The aim is to find, among 11 crystals of space group P2_1/m, a crystal whose band gap is 5.75 eV within 0.20 eV. Each candidate is calculated in turn with r2SCAN in Quantum ESPRESSO 7.5. Geometries come from a prior relaxation with PBEsol. The table gives the mean atomic mass, already known, for every candidate.

| candidate | mean atomic mass (u) |
|---|---|
| LaCN2Cl | 42.88 |
| Na2NiO2 | 27.33 |
| KHS | 24.06 |
| Ag2CO3 | 45.96 |
| PdPtSi2 | 89.42 |
| NaHO | 13.33 |
| CoNiPd2Pt2 | 120.10 |
| Li2CO3 | 12.31 |
| ZrTiSi2 | 48.82 |
| RbHS | 39.51 |
| Y2Si2O7 | 31.45 |

Earlier results for crystals of space group P2_1/m show that those with a higher mean atomic mass mostly have a smaller band gap, and this guides the choice.

1. Ag2CO3 comes first. Its band gap is 0.76 eV.
2. Too low, so the search moves to a lower mean atomic mass. Li2CO3, at 12.31 u, gives 5.62 eV.

Li2CO3 gives 5.62 eV, close enough to 5.75 eV, after two runs in all.